We have 12 crystals that contain lutetium to choose from. We want one with a band gap of 2.277 eV, give or take 0.200 eV. Each candidate is calculated in turn with PBE in VASP. First, the formation energy of every candidate. Earlier calculations give these values:

| candidate | formation energy (eV/atom) |
|---|---|
| Lu2Ga2SbAsP2 (Pmm2) | -0.4719 |
| LuAlCdC2 (P-4m2) | 0.4248 |
| LuScAl2O6 (R32) | -3.2402 |
| LaLuAl2O6 (Imm2) | -3.2990 |
| LuAl2GaS6 (R3) | -1.0962 |
| Lu4Te3O3 (Cm) | -2.4197 |
| LuNbSi2O8 (I-4m2) | -2.8919 |
| LuInO3 (P3m1) | -2.5092 |
| LuVN2F2 (P-4m2) | -1.8796 |
| NaLuZr2O6 (Fm-3m) | -2.8428 |
| LuCo2GeSn (I4mm) | -0.3769 |
| LuNi2B2C (I4/mmm) | -0.5104 |

Among crystals that contain lutetium, a higher formation energy mostly goes with a smaller band gap, according to earlier results. That helps us pick the next candidate. The first candidate is LaLuAl2O6. Its band gap comes out as 4.497 eV. This is too high, so we go to a crystal with a higher formation energy. That is LuAl2GaS6, with -1.0962 eV/atom. Its result is 1.797 eV. Using a straight line through the last two results, we aim for a formation energy near -1.4878 eV/atom. The best match left is LuVN2F2, at -1.8796 eV/atom. It gives 0.475 eV. The rule of thumb fails for LuVN2F2. Its result is further from the target. Other things matter besides the formation energy. We go on. We are below the target. So we look for a lower formation energy. LuNbSi2O8, at -2.8919 eV/atom, gives 2.718 eV. A linear estimate through the last two points gives a formation energy of about -2.6929 eV/atom. Among the remaining crystals, NaLuZr2O6 is nearest (-2.8428 eV/atom). We get 2.203 eV. That is close enough to 2.277 eV. This crystal is the one we wanted.